Dependence of the volume per atom of Si5SnC6 (P3m1) on biaxial strain in the (10-10) plane, with a search for a set value

Calculations with GFN1-xTB in tblite serve to establish the biaxial strain in the (10-10) plane at which Si5SnC6 (P3m1) attains a volume per atom of 11.176 Å³, within 0.030 Å³. The available runs are restricted to the settings -3.6, -2.4, -1.2 and 0 %.

Starting at -1.2 %, the calculation returns 11.386 Å³.

The last value was too high. Because stretching a crystal usually gives it more volume, the search continued at -3.6 %, where the value is 11.001 Å³.

A straight line through the last two runs reaches the target at about -2.5 %. The nearest available setting is -2.4 %, which gives 11.191 Å³.

The value is within the tolerance of the target, so the search stops here, after three runs in total.